13 crystals that contain tellurium are candidates. Target bulk modulus: 27 GPa, within 1 GPa. Each is calculated in turn with PBE in VASP 6.6.1.

Earlier calculations give the mean nearest-neighbour distance of each candidate:

```
candidate    structure  mean nearest-neighbour distance (Å)
BeCd2TeSe2        P3m1                                2.494
GeTe         rock salt                                3.007
Zn3Te2Se          Imm2                                2.554
Sn4Te3Se         Pm-3m                                3.164
Ge2Sn2Te3Se         Cm                                2.852
Cd4TeSe2S         P3m1                                2.667
Pb5Te4Se          C2/m                                3.205
Zn2TeSe          P-4m2                                2.553
LiCuAgTeS3I         P1                                2.432
KNa3Te2          P-4m2                                3.258
BaMgTe4         P2_1/c                                2.965
Zn2Cd2TeS3        P3m1                                2.467
Y4TeSeO4          Cmmm                                2.467
```

In earlier results for crystals that contain tellurium, the bulk modulus is mostly lower when the mean nearest-neighbour distance is larger. This is used to pick candidates.

1. The first candidate, Zn3Te2Se, gives 47 GPa.
2. This is too high, so a crystal with a larger mean nearest-neighbour distance is taken next: BaMgTe4, whose mean nearest-neighbour distance is 2.965 Å. It gives 28 GPa.

This crystal meets the target of 27 GPa within tolerance. Search ends.